This run series determines the isotropic strain at which the minimum direct gap of GaP (zinc blende) reaches 2.89 eV, within 0.04 eV. Each run is an r2SCAN calculation in the unnamed code. Only the settings -3, -2.5, -2, -1.5, -1, -0.5 and 0 % are available for runs.

The starting setting is 0 %. The calculated value there is 2.36 eV.

An extreme setting was used first. Its result is too low. This leaves the settings on one side only. The workflow selects -0.5 % from them and obtains 2.50 eV.

Fitting a straight line to the last two runs gives an estimate of -1.89 %. The run is made at -2 %, the nearest available setting. The result is 2.90 eV.

This value lies within the tolerance. The search is complete after three runs.